Our goal is a crystal with a work function of 4.9 eV, allowing 0.1 eV either way. There are 11 single layers to choose from, and each calculation, done with PBE in GPAW, covers one of them. From earlier calculations we already know the mean nearest-neighbour distance of every candidate:

| candidate | mean nearest-neighbour distance (Å) |
|---|---|
| VSbSe4 | 2.57 |
| TiSnS4 | 2.49 |
| ZrTiTe4 | 2.82 |
| HfNb3S8 | 2.49 |
| MoSnSe4 | 2.59 |
| VSbS4 | 2.42 |
| LaTe3 | 3.20 |
| Hf4Te3SeS4 | 2.65 |
| VSbTe4 | 2.77 |
| CrSe2 | 2.49 |
| TaWS4 | 2.44 |

Among single layers, a larger mean nearest-neighbour distance has mostly gone with a smaller work function in earlier results, which tells us where to look. Our first calculation is for CrSe2, and it gives a work function of 5.5 eV. That's above the target. Next is VSbTe4, whose mean nearest-neighbour distance is larger at 2.77 Å, and it gives 5.1 eV. A straight line through the last two results puts the target at a mean nearest-neighbour distance of about 2.91 Å. Of the remaining candidates, ZrTiTe4 comes nearest (2.82 Å), and it gives 4.9 eV. This crystal fits the target, and the search is done.